**SnSeS (C2/m): setting the volume per atom by changing the strain along [010] under uniaxial stress**

The target is a volume per atom of 24.18 Å³ for SnSeS (C2/m), with a tolerance of 0.01 Å³. The strain along [010] under uniaxial stress is varied, and each setting is calculated with PBE+D3(BJ) in CP2K. Only the values -1, -0.5, 0, +0.5 and +1 % can be sampled in the calculations.

The search begins at 0 %, which gives 24.27 Å³. The value so far is too high. We know that stretching a crystal usually gives it more volume. The next run therefore used -0.5 %. It gave 24.22 Å³. A linear estimate from the last two runs puts the target near -0.90 %. The closest setting is -1 %. It gives 24.18 Å³. The value is within the tolerance. No further runs are needed. The search took three runs.